Which strain along [110] under uniaxial stress gives SrCaZrTiO6 (P4/n) a density of 4.659 g/cm³, within 0.007 g/cm³? Calculations with PBE in VASP 6.6.1 settle this. The workflow accepts only -2.4, -1.2, 0, +1.2 and +2.4 % as settings, so the answer has to come from this list.

At 0 %, the first calculation yields 4.697 g/cm³. With the value too high, we turn to +2.4 %, because stretching a crystal usually lowers its density. This run gives 4.631 g/cm³. A straight line through the last two runs reaches the target at about +1.4 %. The nearest available setting is +1.2 %, which gives 4.663 g/cm³. That is within the tolerance, so no further runs are needed.